One at a time, 11 films with (001) faces are calculated with r2SCAN in the unnamed plane-wave code until one reaches a maximum atomic spin moment of 0.83 μB, within 0.08 μB.

From earlier calculations, the candidates have the following mean nearest-neighbour distances:

\begin{tabular}{lrrr}
\hline
candidate & crystal structure & film & mean nearest-neighbour distance (Å) \\
\hline
LiCu2F5(001) & Cmcm & 9.7 Å & 1.8668 \\
Sr2FeO3(001) & Immm & 12.4 Å & 2.1710 \\
Nb2Cu3O8(001) & P-1 & 17.3 Å & 1.8885 \\
Ba2CuP2O8(001) & C2/m & 6.6 Å & 1.7328 \\
ZrTiAg(001) & – & 12 Å, Ti at the surface & 2.8980 \\
AlFe4Si2(001) & – & 10 Å, Si at the surface & 2.4328 \\
Ni(001) & fcc & 5.3 Å & 2.4212 \\
Ti2CrN3(001) & Immm & 8.8 Å & 2.0352 \\
Zn2CuAs2O8(001) & P-1 & 6.3 Å & 1.7431 \\
Sr2CrO4(001) & I4/mmm & 12.5 Å & 2.1000 \\
CuWO4(001) & P2/c & 5.0 Å & 1.7935 \\
\hline
\end{tabular}

The choice draws on earlier results for films with (001) faces: there, a larger mean nearest-neighbour distance usually comes with a larger maximum atomic spin moment.

The search starts with Ti2CrN3(001), which gives 2.18 μB. The value exceeds the target, which points to a smaller mean nearest-neighbour distance. Ba2CuP2O8(001), with 1.7328 Å, gives 0.69 μB. A straight line through the last two results puts the target at a mean nearest-neighbour distance of about 1.7612 Å. Of the remaining candidates, Zn2CuAs2O8(001) comes nearest, at 1.7431 Å, and gives 0.68 μB. Against the rule of thumb, Zn2CuAs2O8(001) lands further from the target. The mean nearest-neighbour distance alone does not decide the outcome, and the search continues. A larger mean nearest-neighbour distance should raise the result, so CuWO4(001) (1.7935 Å) follows and gives 0.68 μB. A larger mean nearest-neighbour distance should raise the result, so LiCu2F5(001) (1.8668 Å) follows and gives 0.77 μB. This crystal is the one sought, and the search ends.